At which strain along [0001] under uniaxial stress does the mean nearest-neighbour distance of CoPtO2 (R-3m) come to 1.9006 Å, within 0.0010 Å? Calculations with PET-OMAD-S in UPET answer this. Results are available for -1.5, 0, +1.5 and +3 %, and nowhere in between.

The first run, at 0 %, gives 1.9102 Å.

It is known that stretching a crystal usually moves its atoms apart. With the current value too high, the next setting is -1.5 %, and it gives 1.9012 Å.

That result is close enough to 1.9006 Å, and the search stops after two runs.